# A target substitution energy among silver-doped crystals

The aim is to find, among 11 silver-doped crystals, one with a substitution energy of 6.87 eV, within a tolerance of 0.40 eV. The calculations use PBE in Quantum ESPRESSO 7.5 and are done one candidate at a time. The table below lists the distance to the site's neighbours of each candidate, taken from earlier calculations.

| candidate | crystal structure | defect | mean distance to neighbours (Å) |
|---|---|---|---|
| TiNbRu2 | Heusler | Ag-doped, cell of 32 atoms | 2.77 |
| MnSe | NiAs type | Ag-doped, cell of 36 atoms | 2.78 |
| CdSiN2 | R3m | Ag-doped, cell of 28 atoms | 2.24 |
| NaAu2 | cubic Laves | Ag-doped, cell of 24 atoms | 2.80 |
| SiGe3O8 | Cmmm | Ag-doped, cell of 48 atoms | 2.04 |
| ZnBeO2 | I-42d | Ag-doped, cell of 40 atoms | 2.17 |
| CaMgF4 | Cmmm | Ag-doped, cell of 24 atoms | 2.30 |
| Si3GeO8 | Cmmm | Ag-doped, cell of 24 atoms | 2.01 |
| Co | fcc | Ag-doped, cell of 27 atoms | 2.58 |
| PdIr2 | I4/mmm | Ag-doped, cell of 27 atoms | 2.77 |
| Na2CaOF2 | P4/mmm | Ag-doped, cell of 24 atoms | 2.39 |

In earlier results for silver-doped crystals, the substitution energy was mostly lower when the distance to the site's neighbours was larger. The next candidate is chosen with this in mind. First we calculate Ag-doped MnSe, which gives 0.99 eV. Since the value falls short of the target, Ag-doped CaMgF4 was taken next because of its smaller distance to the site's neighbours of 2.30 Å. The result is 7.13 eV. That matches the target of 6.87 eV, so this crystal is the one sought.